The question here is at which share of B replaced by Al the volume per atom of BN (wurtzite) comes within 0.20 Å³ of 9.59 Å³. I answered it with PET-OMAD-S+D3(BJ) calculations in UPET 0.3.1. My runs can be set up at 0, 16.7, 66.7, 83.3 and 100 % and nowhere else.

The first run, at 100 %, gives 10.28 Å³. The first run was at an extreme setting and gave a value that was too high. Only settings on one side of it remain, so I continued with 83.3 %, which gives 9.45 Å³. With this result the search is finished, after two runs in total. Interpolated between the runs, the value of exactly 9.59 Å³ lies at about 86.1 %.